The aim is to find the share of Te replaced by S at which the volume per atom of PdTe2 (Pa-3) reaches 24.8 Å³, within 0.4 Å³. This is determined by calculations with PBE in CP2K. Calculations are available only at the following settings: 0, 12.5, 62.5, 87.5 and 100 %.

At 0 %, the starting point, the calculation returns 25.7 Å³.

With the first run placed at the limit of the range and its value above the target, the choice of direction is fixed. The workflow proceeds to 12.5 %, for which the result is 24.8 Å³. This result is within the tolerance, and the search ends after two runs.